# Screening crystals that contain bismuth by elastic constant C33

The question is which of 12 crystals that contain bismuth has an elastic constant C33 of 60.4 GPa, within 6.0 GPa. The elastic constant C33 is calculated with PBEsol in VASP, one candidate at a time.

Previously calculated values of the mean nearest-neighbour distance are shown below. Each row is one candidate.

```json
[
  {"candidate": "ScGaBi2O6 (R-3)", "mean nearest-neighbour distance (Å)": 2.08},
  {"candidate": "TlBiS2 (R-3m)", "mean nearest-neighbour distance (Å)": 2.90},
  {"candidate": "CaMg2BiP (P3m1)", "mean nearest-neighbour distance (Å)": 2.75},
  {"candidate": "RbMgBi (P4/nmm)", "mean nearest-neighbour distance (Å)": 3.24},
  {"candidate": "BBiO4 (I-4)", "mean nearest-neighbour distance (Å)": 1.57},
  {"candidate": "RbBiSe2 (R-3m)", "mean nearest-neighbour distance (Å)": 3.07},
  {"candidate": "LuGa2BiO6 (P4/mmm)", "mean nearest-neighbour distance (Å)": 2.06},
  {"candidate": "GaInBi2 (P3m1)", "mean nearest-neighbour distance (Å)": 2.79},
  {"candidate": "NaMgBi (P4/nmm)", "mean nearest-neighbour distance (Å)": 3.05},
  {"candidate": "Na3Bi (P6_3/mmc)", "mean nearest-neighbour distance (Å)": 3.16},
  {"candidate": "YBiO3 (P-3m1)", "mean nearest-neighbour distance (Å)": 2.32},
  {"candidate": "Al3GaBiAs3 (R3m)", "mean nearest-neighbour distance (Å)": 2.49}
]
```

Earlier results for crystals that contain bismuth show a trend. Those with a larger mean nearest-neighbour distance mostly have a lower elastic constant C33. This trend guides the choice of candidates.

For YBiO3, the first candidate, the elastic constant C33 is 166.1 GPa. The value exceeds the target. The search moves to a larger mean nearest-neighbour distance. NaMgBi has 3.05 Å and gives 46.2 GPa. From a straight line through the last two results, the mean nearest-neighbour distance should be about 2.96 Å. TlBiS2, with 2.90 Å, is the nearest one left. It gives 63.4 GPa. This crystal reaches 60.4 GPa within the tolerance. The search stops here.